The task was to find the share of In replaced by Al at which the volume per atom of In4SbAsP2 (Pm) reached 27.48 Å³, within 0.30 Å³. This was answered with calculations using PBEsol in VASP. Runs were limited to 0, 25, 50, 75 and 100 %, and the answer was sought among these settings only.

At 25 %, the first calculation gave 26.90 Å³. The value was below the target. Since a single run gave no direction, we tried 75 % next, which gave 24.32 Å³. Because the last step went the wrong way, we ran the calculation at 0 % on the other side and obtained 28.32 Å³. The target of 27.48 Å³ lay between the results for 0 % and 25 %, but neither came within the tolerance. The closest was 25 %, with 26.90 Å³. A straight line between the two results reached the target at about 15 %.